This entry follows a search through 8 films with (100) faces for an electron affinity of 4.221 eV, within 0.060 eV. Each candidate is calculated in turn with PBEsol, using CP2K. All geometries were relaxed with r2SCAN first, and the values here were calculated on those. Here is the band gap for each candidate, taken from earlier calculations.

```
candidate       crystal structure    film  band gap (eV)
CaCu2O3(100)                 Pmmn   4.1 Å           0.30
HfO2(100)                  rutile  12.0 Å           4.07
Si2GeSnC2(100)              I-4m2   3.5 Å           0.43
Ga2AsN(100)                Pmn2_1   5.4 Å           0.92
ZrHf3O8(100)                 Cmmm  10.3 Å           2.71
SrZrO3(100)                  Pnma   8.7 Å           3.56
Hf2N2O(100)                  C2/m  11.1 Å           1.82
Ba2SnPbO6(100)               I4/m   8.9 Å           0.32
```

Since earlier results for films with (100) faces show a larger band gap mostly going with a smaller electron affinity, the search follows that pattern when choosing candidates.

A first calculation for Ba2SnPbO6(100) gives an electron affinity of 5.678 eV. That is too high, so next comes a crystal with a larger band gap: Hf2N2O(100), at 1.82 eV. It gives 2.976 eV. From the last two results, a straight line suggests a band gap of roughly 1.13 eV. We try Ga2AsN(100) (0.92 eV), the nearest remaining, and get 4.201 eV. That matches the target of 4.221 eV, so the search ends here.